The target is a band gap of 1.21 eV for BP (zinc blende), with a tolerance of 0.01 eV. The setting to be varied is the isotropic strain. All runs use PBE in the unnamed code. The choice of setting is limited. A run can be made at -3, -2.5, -2, -1.5, -1, -0.5, 0, +0.5, +1, +2, +2.5 and +3 % only.

The search starts at 0 %, which gives 1.25 eV. This is too high. One run does not show which way to go. A second run is therefore made at +3 %. It gives 1.37 eV. A straight line through the two latest results suggests about -1.00 %. Since -1 % is the nearest setting, we run there. It gives 1.21 eV. The target of 1.21 eV is thus met. The search required three runs.